Pressure as a control parameter for the mean nearest-neighbour distance of Y2CdSe4 (spinel)

For Y2CdSe4 (spinel), the pressure is sought at which the mean nearest-neighbour distance comes to 2.644 Å, with a tolerance of 0.002 Å. The runs are LDA calculations performed in GPAW 26.7.0. Calculations can be carried out only at 0, 0.5, 1, 1.5 and 2 GPa.

The search begins at 0 GPa, where the value is 2.660 Å. The current value is too high. It is known that pressure usually brings the atoms closer together. The search therefore moves to 0.5 GPa, which yields 2.653 Å.

Linear estimation from the last two results places the target near 1.14 GPa. The closest setting available is 1 GPa, where the value is 2.645 Å. The result is within the tolerance, so the search is complete after three runs.